Matching a change in volume per atom within point defects in crystals that contain niobium

The goal is to find, among 10 point defects in crystals that contain niobium, one with a change in volume per atom of 1.13 % ± 0.10 %. Each candidate is calculated with r2SCAN+D3(BJ)-ATM in the unnamed code. For each candidate, the distance to the site's neighbours is already known from previous calculations:

| candidate | crystal structure | defect | mean distance to neighbours (Å) |
|---|---|---|---|
| Zr3HfNb2N6 | P-6m2 | 8.33% Sn | 2.392 |
| HfNb3O6 | R-3 | La-doped, cell of 40 atoms | 2.339 |
| NbO | Pm-3m | F-doped, cell of 24 atoms | 2.212 |
| Hf3TaNb2N6 | P3m1 | 16.7% S | 2.580 |
| Nb4P3C | P3m1 | 16.7% S | 2.606 |
| HfNbCN | R3m | 25% Zr | 2.282 |
| K2TaNbO6 | P4/mmm | W-doped, cell of 40 atoms | 1.939 |
| NbWSi2C4 | P3m1 | N-doped, cell of 32 atoms | 2.050 |
| NbPS4 | I-4 | Mo-doped, cell of 48 atoms | 2.288 |
| NbC | rock salt | S-doped, cell of 54 atoms | 2.453 |

For point defects in crystals that contain niobium, earlier results link a larger distance to the site's neighbours to a larger change in volume per atom in most cases. This trend guides which candidate is tried next.

The search begins with HfNbCN with 25% Zr, whose change in volume per atom is 0.44 %. The result is below the target. We move to a larger distance to the site's neighbours and try Zr3HfNb2N6 with 8.33% Sn (2.392 Å), which gives 0.79 %. A linear estimate from the last two results points to a distance to the site's neighbours near 2.499 Å. The closest remaining candidate is S-doped NbC, at 2.453 Å, with a result of 1.68 %. The search was aimed at 1.13 % and is now closed without a result. Going by the results and the rule used to pick candidates, the distance to the site's neighbours should lie between 2.392 Å and 2.453 Å. No untried candidate sits in that interval. The best approach came from Zr3HfNb2N6 with 8.33% Sn, with 0.79 %.